At which pressure does the volume per atom of BN (wurtzite) reach 5.72 Å³, within 0.01 Å³? We answer this with r2SCAN+D3(BJ) calculations in GPAW 26.7.0. We can only run the calculation at the following settings: 0, 3, 6 and 9 GPa.

The starting run at 0 GPa comes out at 5.85 Å³. The value so far is too high. Since pressure lowers the volume per atom, the next run uses 6 GPa, which gives 5.76 Å³. Drawing a straight line through the last two points, we expect the target at about 8.7 GPa. At 9 GPa, the nearest setting we can use, the result is 5.72 Å³. Since this lies within the tolerance, we stop here.